PBE calculations in SIESTA 5.4.2, one candidate at a time, seek a volume per atom of 15.89 Å³ (within 0.50 Å³) among 11 crystals that contain yttrium. Already known for all candidates is the mean atomic mass:

```
candidate         mean atomic mass (u)
YNbO4 (P2/c)                      41.0
YSc2In2N5 (R-3m)                  47.8
Y2In3N5 (Immm)                    59.2
LiY2Al (Heusler)                  52.9
YIn2N3 (P-3m1)                    60.1
Y2Sc3InN6 (Cm)                    42.6
LaY2 (P-6m2)                     105.6
RbYF4 (R-3m)                      41.7
YScAl2O6 (I-42m)                  28.4
YBiH2O4 (Pm)                      45.5
YSc2N3 (P-3m1)                    36.8
```

Earlier results for crystals that contain yttrium show that a higher mean atomic mass mostly goes with a larger volume per atom. This guides the choice among the candidates. First candidate: LaY2, giving 34.31 Å³. This is too high, so a crystal with a lower mean atomic mass comes next: LiY2Al, with 52.9 u. It gives 24.32 Å³. The result is too high, so YScAl2O6 follows, with a lower mean atomic mass of 28.4 u. It yields 10.01 Å³. The last two results, joined by a straight line, reach the target at a mean atomic mass of about 38.5 u. Of the remaining crystals, YSc2N3 with 36.8 u is closest. It gives 12.61 Å³. A straight line through the last two points calls for a mean atomic mass of about 47.4 u. YSc2In2N5, whose mean atomic mass is 47.8 u, comes nearest and gives 12.87 Å³. Mean atomic mass of the wanted crystal, as inferred from the results and the search rule: between 47.8 u and 52.9 u. No untried candidate lies in this range, so the search stops here. The closest value, 12.87 Å³, belongs to YSc2In2N5.